Our task is to find, among 12 crystals that contain indium, a crystal with a minimum direct gap of 1.725 eV, within 0.090 eV. Each candidate gets its own RPBE calculation in GPAW. We don't relax the structures in these runs. That step uses PBEsol, a different method, and happens first.

We already know the mean atomic mass of every candidate, so we list it here:

| candidate | structure | mean atomic mass (u) |
|---|---|---|
| AlGaInN3 | P3m1 | 42.26 |
| AlGa5In2P8 | P3m1 | 53.31 |
| AlGa2InO6 | R3 | 37.72 |
| AlInCu2O4 | P-3m1 | 41.61 |
| Ga3InP4 | P-4m2 | 55.99 |
| In2SiGeO7 | Cm | 40.21 |
| AlGaIn2O6 | Cm | 42.23 |
| Cs2InAgCl6 | Fm-3m | 70.12 |
| InAlSb2 | P3m1 | 96.33 |
| GaIn2P3 | P3m1 | 65.38 |
| AlIn2N3 | P3m1 | 49.77 |
| In2O3 | R-3c | 55.53 |

Earlier results for crystals that contain indium show that those with a higher mean atomic mass mostly have a smaller minimum direct gap. We use that to pick which candidate to try. Our first calculation, for In2O3, gives a minimum direct gap of 1.342 eV. That is too low, so we pick a crystal with a lower mean atomic mass: AlIn2N3, at 49.77 u, which gives 0.381 eV. The result for AlIn2N3 moves away from the target, against the rule of thumb, so mean atomic mass is not all that matters. We keep searching. Since we're below the target, we try AlGa2InO6, with its lower mean atomic mass of 37.72 u. It gives 2.916 eV. We take a linear estimate through the last two results: a mean atomic mass of about 43.38 u. The best match left is AlGaInN3, at 42.26 u, which gives 0.564 eV. If we draw a straight line through the last two points, the target sits near a mean atomic mass of 40.02 u. The closest remaining candidate is In2SiGeO7, at 40.21 u, and it gives 2.778 eV. That is too high, so we pick a crystal with a higher mean atomic mass: AlGaIn2O6, at 42.23 u, which gives 1.687 eV. This crystal fits 1.725 eV, and the search ends here after six runs.